### Zr2HfN3 (P2/m): the biaxial strain in the (001) plane needed for a wanted strain normal to the plane

Question: what biaxial strain in the (001) plane gives Zr2HfN3 (P2/m) a strain normal to the plane of 1.3 %, within 0.1 %? The runs below use r2SCAN as implemented in the unnamed plane-wave code. Available settings: -1.5, -0.75, +0.75 and +1.5 %. Calculations at other settings are not possible.

Run one, at +0.75 %: −0.6 %. My current result is too low, and a crystal that is stretched in a plane usually gets thinner across it. I therefore chose −0.75 % and obtained 0.6 %. From a straight line through the last two points, the target lies at roughly −1.62 %. I use −1.5 % and get 1.3 %. That is within the tolerance, so the search ends here.

Below are the runs described above, listed from first to last.

<table>
<tr><th>strain (%)</th><th>normal strain (%)</th></tr>
<tr><td>0.75</td><td>−0.6</td></tr>
<tr><td>−0.75</td><td>0.6</td></tr>
<tr><td>−1.5</td><td>1.3</td></tr>
</table>